In this example we had 10 crystals that contain tantalum and wanted to find one with a band gap of 2.763 eV, within 0.100 eV. We calculated the band gap with r2SCAN in GPAW 26.7.0, one candidate at a time. We did not relax the structures in this step. They had already been relaxed with PBEsol.

The table below lists the mean atomic mass of each candidate, which was already known before the search.

```
candidate   structure  mean atomic mass (u)
Ti3TaSi3Ge         Pm                    60
TaW              Cmmm                   182
KNaTa2O6         Amm2                    52
TaSiSnC          P3m1                    85
CsLiTa2O6         R3m                    60
Li2TaNbO6         R-3                    38
TaAlCo2        P4/mmm                    81
HfTaNiSi2       I-4m2                    95
Sc2TaNbO8        Immm                    41
LuTaO4          I-4m2                    70
```

Our choice was guided by earlier results for crystals that contain tantalum. In those, a higher mean atomic mass had mostly come with a smaller band gap. As the first candidate we took TaW. The result was 0.000 eV. We were below the target. Following the rule of thumb, we tried HfTaNiSi2, whose mean atomic mass of 95 u is lower. The result was 0.000 eV. The result was below the target. We therefore picked Li2TaNbO6, with a lower mean atomic mass of 38 u, and got 3.330 eV. A straight line through the last two results gave about 48 u for the mean atomic mass we needed. The closest candidate still available was KNaTa2O6, at 52 u, and it gave 2.699 eV. That was close enough, and we had found the crystal we were after.